# A target basal-plane product of resistivity and mean free path for WC (WC type): search over the pressure

For WC (WC type), a basal-plane product of resistivity and mean free path of 24.218 ×10⁻¹⁶ Ω m² is wanted, within 0.060 ×10⁻¹⁶ Ω m². The pressure that gives it is found from PBE calculations in VASP. Calculations can be carried out at 0, 4, 8 and 12 GPa, and at no other settings.

The search is started at 0 GPa. The result is 25.448 ×10⁻¹⁶ Ω m². Too high a value was returned by the first run. That run had been made at an extreme setting. For this reason the remaining candidates all lie on one side, and 4 GPa is taken next. The result is 25.082 ×10⁻¹⁶ Ω m². The last two runs are joined by a straight line. It meets the target at about 13.4 GPa. At 12 GPa, the nearest setting, 24.193 ×10⁻¹⁶ Ω m² is found. The tolerance is met, so no further runs are needed.